We looked among 10 crystals that contain silver for one whose maximum zone-centre phonon frequency without LO shift came to 222.77 cm⁻¹, within 8.00 cm⁻¹, calculating one candidate after another with WC in SIESTA.

For each candidate, the mean nearest-neighbour distance was known from previous calculations. These values are collected in the following table.

| candidate | mean nearest-neighbour distance (Å) |
|---|---|
| NaGa2AgTe4 (I-4) | 2.70 |
| NaAgCl2 (R3m) | 2.59 |
| Ag2AuAsS4 (P-42m) | 2.38 |
| LuAg (CsCl type) | 3.03 |
| Li2AgF3 (P6_3/mcm) | 2.09 |
| AgAu3 (Cu3Au type) | 2.88 |
| NaAgSe (P4/nmm) | 2.84 |
| InAgO (P4/mmm) | 2.29 |
| ZnAg3 (Cu3Au type) | 2.83 |
| Al2CoAg (P4/mmm) | 2.55 |

Earlier results for crystals that contain silver showed that those with a larger mean nearest-neighbour distance mostly had a lower maximum zone-centre phonon frequency without LO shift, and this guided the choice. The calculation for Ag2AuAsS4, the first candidate, gave 295.28 cm⁻¹. That was too high, so the next candidate had a larger mean nearest-neighbour distance: NaAgCl2, with 2.59 Å. It gave 218.94 cm⁻¹. The match was close enough to 222.77 cm⁻¹, and the search among the crystals ended with this one.